# Finding the pressure that gives Al2GaInO6 (R3) a specified density

At which pressure does the density of Al2GaInO6 (R3) come to 5.535 g/cm³, within 0.008 g/cm³? Calculations with PBE, carried out in VASP 6.6.1, are used to answer this. A run may be performed at each of the settings 0, 2, 4 and 6 GPa, but at no other setting.

The search begins at 0 GPa, where the result is 5.485 g/cm³. The current value is too low. It is known that pressure raises the density, so the search continues with 2 GPa, which yields 5.540 g/cm³. The target is thus met within the tolerance, and the search concludes after two runs. If interpolated between the runs, the setting for exactly 5.535 g/cm³ is about 1.82 GPa.